Question: which thickness of a film with (110) faces gives FeRu2Pb (Heusler) a density of states near the Fermi level of 1.169 states/eV per atom, to within 0.010 states/eV per atom? Runs with the unnamed code at the PBEsol level settle it. No setting other than 4.4, 6.6, 8.8 and 11 Å can be run.

The first run, at 4.4 Å, gives 1.480 states/eV per atom.

Since the first run was already at an end of the range and came out too high, all remaining settings lie on one side. 8.8 Å is next and gives 1.170 states/eV per atom.

That matches 1.169 states/eV per atom within tolerance, so the search stops here, after two runs.